The task: find the strain along [100] under uniaxial stress at which SiGe2C (P-4m2) has a volume per atom of 16.49 Å³, give or take 0.01 Å³. Each trial is a PBEsol calculation run in GPAW 26.7.0. For this exercise, a calculation can be done at 0, +0.5, +1 and +1.5 %, but not in between or beyond these values.

The first run, at +1.5 %, gives 16.53 Å³. The value so far is too high. Since stretching a crystal usually gives it more volume, the next setting should be +1 %. It gives 16.49 Å³. This is within the tolerance, so the search ends here.